Which of 12 crystals that contain molybdenum has a shear modulus of 23.95 GPa, within 3.00 GPa? I calculate the shear modulus with SevenNet-0 in SevenNet, one candidate at a time.

Earlier calculations provide the mean nearest-neighbour distance for all candidates, as follows.

| candidate | mean nearest-neighbour distance (Å) |
|---|---|
| Ca2FeMoSi2 (P-4m2) | 2.6207 |
| NbMo2 (Fmmm) | 2.7082 |
| TaV2MoO8 (Cmmm) | 1.9878 |
| Hf3Mo3C2N4 (P-3m1) | 2.2479 |
| HfTi2MoN4 (P4mm) | 2.1052 |
| ZrHfMo2N4 (Pmm2) | 2.2115 |
| Rb2MoAsP (Immm) | 2.7612 |
| Zr2HfMoO8 (P-4m2) | 2.1103 |
| WMo3N4 (P-6m2) | 2.1738 |
| TiCr2MoC2 (P4mm) | 1.9568 |
| TaWMoAs3 (P3m1) | 2.5781 |
| TiMoSi (P-62m) | 2.5707 |

The choice follows what earlier results show for crystals that contain molybdenum, namely that the shear modulus tends to fall as the mean nearest-neighbour distance rises.

The search begins with Zr2HfMoO8. Its shear modulus is 48.72 GPa. The result is above the target. Next is Hf3Mo3C2N4, with a larger mean nearest-neighbour distance of 2.2479 Å, which gives 86.30 GPa. With Hf3Mo3C2N4 the result went the wrong way, which shows that the mean nearest-neighbour distance is not the only factor. I carry on. As the last value lies above the target, Rb2MoAsP, with a larger mean nearest-neighbour distance of 2.7612 Å, follows. It yields 22.41 GPa. The result lies within the tolerance, so this crystal is the one sought.